Calculations with MACE-MPA-0 in MACE 0.3.16 determine the biaxial strain in the (001) plane that brings the density of GaP (zinc blende) to 3.92 g/cm³ within 0.01 g/cm³. Calculations can be run at 0, +0.8, +1.6 and +2.4 % and at no other settings.

Starting at 0 %, the result is 4.00 g/cm³. Current value: too high. Because stretching a crystal usually lowers its density, the search moves to +0.8 % and obtains 3.97 g/cm³. A straight line through the last two results points to about +2.13 %. The nearest setting, +2.4 %, gives 3.92 g/cm³. That matches 3.92 g/cm³ within tolerance, and the search stops here, after three runs.